Finding a wanted substitution energy among silver-doped crystals

This search asks which of 13 silver-doped crystals reaches a substitution energy of 9.7 eV, within 0.1 eV. The substitution energy is computed for a single candidate at each step, with PET-OMat-S in UPET. The table below lists the distance to the site's neighbours for every candidate, taken from earlier calculations.

```
candidate	crystal structure	defect	mean distance to neighbours (Å)
SiGeO4	Cmmm	Ag-doped, cell of 24 atoms	2.0305
CoSi2	fluorite	Ag-doped, cell of 24 atoms	2.5152
Au2P3	C2/m	Ag-doped, cell of 30 atoms	2.4213
ZnCdO2	P3m1	Ag-doped, cell of 36 atoms	2.2675
ScAuSi	P-6m2	Ag-doped, cell of 24 atoms	2.5427
Ti2CoAuGe2	Pmn2_1	Ag-doped, cell of 24 atoms	2.8153
CdO	zinc blende	Ag-doped, cell of 32 atoms	2.2747
Ge3SnTe3Se	Pm	Ag-doped, cell of 32 atoms	3.0843
Zn2HgTe2Se	Cm	Ag-doped, +4.5% biaxial strain in the (10-10) plane, cell of 24 atoms	2.7115
Ni2Si	Pnma	Ag-doped, cell of 24 atoms	2.6368
ZnS	R3m	Ag-doped, cell of 32 atoms	2.4847
Al4CuRu	I422	Ag-doped, cell of 24 atoms	2.6540
MgZn2Cd2O5	R3m	Ag-doped, cell of 30 atoms	2.2507
```

Among silver-doped crystals, a larger distance to the site's neighbours has mostly gone with a lower substitution energy in earlier results, which helps us decide what to try.

The first candidate is Ag-doped MgZn2Cd2O5, with a substitution energy of 2.6 eV.

That is too low, so the next candidate should have a smaller distance to the site's neighbours: Ag-doped SiGeO4, with 2.0305 Å. It gives 9.7 eV.

This crystal is the one we were looking for, and the search stops here.